## Finding the biaxial strain in the (0001) plane that gives Al3B3SbP2N3 (P31m) a chosen onset of strong absorption

For Al3B3SbP2N3 (P31m), we search for the biaxial strain in the (0001) plane that gives an onset of strong absorption of 3.407 eV within 0.003 eV. The calculations use r2SCAN (shifted to the DD-r2SCANH gap) in VASP 6.6.1. The available settings are -0.75, 0, +0.75 and +1.5 %, and no others.

A first calculation at 0 % gives 3.400 eV. This lies below the target, and a single run does not show which way to go, so we make a second run at +0.75 %, which gives 3.377 eV.

The last step goes the wrong way, so we turn to −0.75 %, on the other side, and obtain 3.408 eV. This lies within the tolerance of the target, so the search ends.